For Al4Te2SeS (P3m1), the biaxial strain in the (0001) plane is sought at which the in-plane stress equals −1.680 GPa within a tolerance of 0.200 GPa. The calculations use PBE+D3(BJ) in VASP. At settings other than -1.6, -0.8, +0.8 and +1.6 %, no runs could be done.

Starting at −0.8 %, one obtains −0.814 GPa.

It is known that more stretching needs more tensile stress. With the current value too high, the search therefore moves to −1.6 %, where the result is −1.683 GPa.

The result therefore agrees with the target of −1.680 GPa within the tolerance, and no further run is needed.